Selecting one of the crystals that contain carbon by its density

The aim is to find, among 9 crystals that contain carbon, a crystal whose density is 4.801 g/cm³ within 0.500 g/cm³. Each candidate is calculated in turn with WC in GPAW. The mean atomic mass of each candidate is already known and is listed below.

| candidate | structure | mean atomic mass (u) |
|---|---|---|
| Ta2VC3 | P-3m1 | 74.81 |
| HfW3C2 | P6_3/mmc | 125.67 |
| Y6AlPbC2 | P4/mmm | 79.16 |
| TaC | rock salt | 96.48 |
| TaWMo2C4 | P-6m2 | 75.59 |
| Ta2NbCN2 | P-6m2 | 82.47 |
| SiC | P6_3mc | 20.05 |
| Si3C | P3m1 | 24.07 |
| TiC | zinc blende | 29.94 |

The choice of candidates is guided by earlier results for crystals that contain carbon. In these, the density is mostly higher when the mean atomic mass is higher.

For HfW3C2, the first candidate, the density is 15.781 g/cm³. This result is too high, so the next candidate should have a lower mean atomic mass. It is TiC, with a mean atomic mass of 29.94 u, and gives 3.858 g/cm³. The value lies below the target. The next choice is Ta2VC3, with a higher mean atomic mass of 74.81 u. It gives 12.016 g/cm³. By the search rule and the results so far, the wanted crystal should have a mean atomic mass from 29.94 u to 74.81 u. Among the untried candidates, none has a mean atomic mass in this range. The search therefore ends here. The closest result is 3.858 g/cm³, obtained for TiC.